At what share of Ge replaced by Ti does the mean nearest-neighbour distance of GeO2 (rutile) reach 1.919 Å within 0.003 Å? Runs with PBE in VASP 6.6.1 settle this. Calculations are available only at 0, 25, 50, 75 and 100 %, so the answer must be chosen from these settings.

A first calculation at 100 % yields 1.960 Å. The value from the first run, made at a limiting setting, exceeds the target. The search therefore continues on the only side left, where 50 % gives 1.918 Å. The target of 1.919 Å is thereby reached within the tolerance, after two runs in total.